Films that contain indium: search by band gap

Which of 12 films that contain indium has a band gap of 1.33 eV, within 0.05 eV? We calculate the band gap one candidate at a time with PBE in the unnamed plane-wave code. The table below lists the mean nearest-neighbour distance of each candidate from earlier calculations.

```
candidate         crystal structure    film  mean nearest-neighbour distance (Å)
InBi(11-20)               NiAs type   4.3 Å                                 3.14
In5As2P3(010)                    Cm   6.4 Å                                 2.59
Ga3InN4(010)                     Cm   6.6 Å                                 1.93
Al3In2Sb5(11-20)                R3m   9.0 Å                                 2.72
AlInSbAs(11-20)                P3m1  13.0 Å                                 2.57
ScAl2InO6(001)               P2_1/c   7.7 Å                                 1.85
In2CS(11-20)                    R3m  11.5 Å                                 2.27
In2BSb2P(11-20)                P3m1   8.4 Å                                 2.43
YScInN3(100)                   Imm2   8.4 Å                                 2.21
In2Ni3Sb2(010)                   Cm  10.2 Å                                 2.58
MgIn5(10-10)                  P-62m  20.2 Å                                 3.23
ScAlIn2N4(010)                   Cm   8.6 Å                                 1.98
```

We choose candidates using a trend from earlier results for films that contain indium: where the mean nearest-neighbour distance is larger, the band gap is mostly smaller.

First comes ScAlIn2N4(010), with a result of 1.06 eV.

Since the value is too low, we try ScAl2InO6(001), which has a smaller mean nearest-neighbour distance (1.85 Å). It gives 1.36 eV.

This crystal matches the target of 1.33 eV, and the search ends.